## Finding the strain along [001] under uniaxial stress that gives Hf2GeN4 (I-42d) a chosen volume per atom

The question here is at which strain along [001] under uniaxial stress the volume per atom of Hf2GeN4 (I-42d) reaches 12.659 Å³, to within 0.020 Å³. We answer it with r2SCAN calculations in the unnamed plane-wave code. The calculations can only be run at the following settings: -2.4, -1.2, 0, +1.2 and +2.4 %.

Our first calculation is at 0 %. The result is 12.735 Å³. The result so far is too high. Since stretching a crystal usually gives it more volume, the next setting should lie on the side that corrects this, so we ran -1.2 %, which gave 12.653 Å³. That is what we were looking for. The run at -1.2 % gives 12.653 Å³, and the search is finished after two runs.